Tuning the strain normal to the plane of NiO (rock salt) by varying the biaxial strain in the (001) plane

The task is to find the biaxial strain in the (001) plane that gives NiO (rock salt) a strain normal to the plane of 1.23 % within 0.20 %. Each run is a rigid-ion Morse calculation in LAMMPS 22 Jul 2025. We can run the calculations at -2.4, -1.2, +1.2 and +2.4 % and at no other setting.

The first run, at −2.4 %, gives 1.79 %.

So far the value is too high. The next setting follows from the fact that a crystal that is stretched in a plane usually gets thinner across it, which points to −1.2 %. Its result is 0.85 %.

No available setting hits 1.23 % within the tolerance. The target falls between −2.4 % and −1.2 %, and of these −1.2 % comes closest with 0.85 %. Linear interpolation between them puts the target at roughly −1.7 %.